## Searching among crystals of space group R-3m for a given density

Among 10 crystals of space group R-3m, we look for one whose density comes to 4.847 g/cm³, allowing 0.200 g/cm³. The density is obtained with PBE in Quantum ESPRESSO 7.5, candidate by candidate. Each candidate's mean atomic mass is known beforehand and appears in the table below.

| candidate | mean atomic mass (u) |
|---|---|
| SnPbTe2 | 145.3 |
| TiSiN2 | 26.0 |
| SnPbSe2 | 121.0 |
| NaScSe2 | 56.5 |
| Li7Cu2N3 | 18.1 |
| LaAuO2 | 92.0 |
| Al4C3 | 20.6 |
| LiAlTe2 | 72.3 |
| Mg6ZnSe7 | 54.6 |
| NiCu | 61.1 |

Previous results for crystals of space group R-3m indicate that a higher mean atomic mass mostly comes with a higher density. Candidates are chosen with this in mind.

1. The search starts with SnPbSe2. Its density is 6.962 g/cm³.
2. Since the value exceeds the target, the search moves to LiAlTe2, whose mean atomic mass of 72.3 u is lower. Its result is 4.853 g/cm³.

Here the target of 4.847 g/cm³ is met, and the crystal in question has been found after two runs.